The question here is at which strain along [010] under uniaxial stress the volume per atom of Zr3Hf2VN6 (C2) comes within 0.010 Å³ of 11.667 Å³. I answered it with MACE-MPA-0 calculations in MACE. I can only run the calculation at the following settings: -3, -1.5, 0, +1.5 and +3 %.

A first calculation at 0 % gives 11.587 Å³.

The current value is too low. From physics, stretching a crystal usually gives it more volume. The next setting is therefore +1.5 %, and there the value is 11.662 Å³. This is within the tolerance, so I ended the search here.